## A target electron affinity among films with (110) faces

Which of 10 films with (110) faces has an electron affinity of 5.69 eV, within 0.10 eV? The electron affinity is calculated with LDA in GPAW for one candidate at a time.

Earlier calculations provide the band gap for all candidates. These values are collected below.

| candidate | crystal structure | film | band gap (eV) |
|---|---|---|---|
| BeSe(110) | zinc blende | 5.4 Å | 1.6 |
| Ta2O5(110) | Cmmm | 3.7 Å | 2.8 |
| Pb2SeS(110) | P4/mmm | 8.9 Å | 0.5 |
| LiCl(110) | rock salt | 9.0 Å | 4.9 |
| CaO(110) | rock salt | 13.3 Å | 2.4 |
| CdO(110) | zinc blende | 10.6 Å | 0.4 |
| CsSc3Au2Te6(110) | C2/m | 4.0 Å | 0.8 |
| ZnTe(110) | zinc blende | 4.2 Å | 2.3 |
| Sc2InN3(110) | I4/mmm | 6.7 Å | 1.4 |
| Sc2Si2O7(110) | C2/m | 10.1 Å | 4.3 |

Among films with (110) faces, a larger band gap mostly goes with a smaller value of electron affinity, according to earlier results. The search makes use of this. The calculation for Pb2SeS(110), taken first, yields 3.97 eV. Too low a value calls for a smaller band gap, so CdO(110) (0.4 eV) follows. It gives 5.69 eV. This crystal matches the target 5.69 eV, so the search stops here after two runs.